## Search over biaxial strain in the (001) plane for a target strain normal to the plane in BaTiO3 (Amm2)

At which biaxial strain in the (001) plane does the strain normal to the plane of BaTiO3 (Amm2) come to −1.013 %, to within 0.100 %? Calculations with PBEsol in VASP are used to answer this. Calculations are available only at the following settings: -2.4, -1.2, +1.2 and +2.4 %.

Starting at +1.2 %, the value obtained is −0.564 %.

So far the result is too high. It is known that a crystal that is stretched in a plane usually gets thinner across it. The search therefore moves to +2.4 %, which yields −1.054 %.

The run at +2.4 %, giving −1.054 %, satisfies the target of −1.013 %. In all, two runs were made.